### Exercise: finding a target volume per atom among crystals of space group P4/mmm

Among 16 crystals of space group P4/mmm, which one has a volume per atom of 10.573 Å³, to within 0.500 Å³? Each candidate is calculated in turn with LDA, using Quantum ESPRESSO 7.5. For every candidate, the mean atomic mass is already known and is given in the following table.

| candidate | mean atomic mass (u) |
|---|---|
| Nb3AlRu2 | 85 |
| Au2BiSb | 181 |
| AlIn | 71 |
| ZnPt5Si | 153 |
| InAu2N | 131 |
| HfTiPb2O6 | 74 |
| CuPt3 | 162 |
| Mn3FeNi12 | 58 |
| SrCaO2 | 40 |
| Pb2TeS | 144 |
| AlCuAgPt | 98 |
| TaSnPb2O6 | 81 |
| Hf2CN | 96 |
| ScTiN2 | 30 |
| Zr2CN | 52 |
| ZrHfC2 | 73 |

For crystals of space group P4/mmm, previous calculations suggest that the mean atomic mass and the volume per atom tend to rise together. We choose the next candidate on that basis.

For ZrHfC2, the first candidate, the calculated volume per atom is 12.238 Å³.

The result is above the target, so we move to a crystal with a lower mean atomic mass. We choose Mn3FeNi12 (58 u), which gives 10.319 Å³.

This crystal meets the requirement, so no further candidates need to be checked.